Finding the biaxial strain in the (0001) plane that gives WMoS4 (P-6m2) a chosen minimum direct gap

At what biaxial strain in the (0001) plane does the minimum direct gap of WMoS4 (P-6m2) reach 1.60 eV, to within 0.01 eV? We answer this with calculations using rev-vdW-DF2 in VASP. The choice is restricted to -0.8, 0, +0.8 and +1.6 %, since these are the only settings at which a run can be made.

Our first calculation is made at 0 %. It gives 1.51 eV. Too low, then. One point says nothing about direction, so we add a run at +1.6 % and obtain 1.34 eV. By a straight-line estimate from the two latest runs, we need about -0.85 %. The closest setting is -0.8 %, which gives 1.61 eV. This result lies within the tolerance, which completes the search.